We look for a crystal with an effective electron mass of 0.204 mₑ, within 0.020 mₑ. There are 11 crystals of four elements to choose from. Each candidate is calculated on its own, with PW91 in VASP 6.6.1. The crystal structures were relaxed beforehand with another method, PBE. We already know the minimum direct gap of every candidate from earlier calculations:

```
candidate,minimum direct gap (eV)
Zn4SiGeO8 (I-4),2.34
BaCaSn2O6 (P4/mmm),1.67
NaCa2Ta3O10 (P4/mmm),2.58
Li2TaAsO6 (R3),3.15
SrCaZr2O6 (P4/mmm),3.63
SrCaSn2O6 (P4/mmm),2.12
CaSn2PbO6 (P4/mmm),2.16
CsInSO (Pmm2),0.50
Al2GaInSb4 (P-4m2),0.30
GePb4Te2Se3 (Cm),0.47
Ba2ZrTiO6 (P4/mmm),2.27
```

Among crystals of four elements, the effective electron mass is mostly larger where the minimum direct gap is larger. This is known from earlier results. We choose candidates with it in mind.

First we calculate CaSn2PbO6. Its effective electron mass is 0.227 mₑ. Too high. We move to a smaller minimum direct gap and choose SrCaSn2O6, whose minimum direct gap is 2.12 eV. The result is 0.194 mₑ. This is the crystal we were looking for.